PbS (rock salt): pressure required for a given density

The pressure is sought at which the density of PbS (rock salt) comes to 8.106 g/cm³, within 0.020 g/cm³. The density is calculated with LDA in Quantum ESPRESSO. Only the settings 0, 1, 2 and 3 GPa are available for calculation.

Starting at 0 GPa: 7.979 g/cm³. The value so far is too low. Since pressure raises the density, the next setting is 1 GPa, on the side this indicates. It gives 8.107 g/cm³. The result lies within the tolerance around the target 8.106 g/cm³. The search stops after two runs. For exactly 8.106 g/cm³, interpolation between runs points to about 0.99 GPa.